Screening crystals of space group P-4m2 that contain tellurium by band gap

To find which of 17 crystals of space group P-4m2 that contain tellurium reaches a band gap of 0.5 eV within 0.1 eV, calculations with HSE06 in VASP 6.6.1 are made candidate by candidate. The structures used here had been relaxed beforehand with PBEsol. For every candidate the mean atomic mass is already known, as listed below.

| candidate | mean atomic mass (u) |
|---|---|
| KNaHgTe2 | 103.58 |
| Mg2TeS | 52.07 |
| LiIn3P2Te2 | 83.57 |
| Zn2TeS | 72.60 |
| Cd4TeSeS2 | 90.04 |
| NaIn3P2Te2 | 85.57 |
| NaCuHgTe2 | 108.47 |
| In3AuP2Te2 | 107.32 |
| MgZnTe2 | 86.22 |
| NaMgCuTe2 | 73.21 |
| KIn3P2Te2 | 87.59 |
| NaCdCuTe2 | 90.83 |
| In3AgP2Te2 | 96.18 |
| Mg2TeSe | 63.80 |
| NaIn3Sb2Te2 | 108.27 |
| MgMnTe2 | 83.61 |
| CdPbTe2 | 143.70 |

For crystals of space group P-4m2 that contain tellurium, earlier results indicate that the band gap is mostly smaller where the mean atomic mass is higher. The search uses this as a guide.

1. The search starts with NaIn3Sb2Te2, which gives 0.9 eV.
2. That is too high, so a crystal with a higher mean atomic mass comes next: NaCuHgTe2, whose mean atomic mass is 108.47 u. It gives 0.6 eV.

The crystal thus meets the target within the tolerance, and the search ended.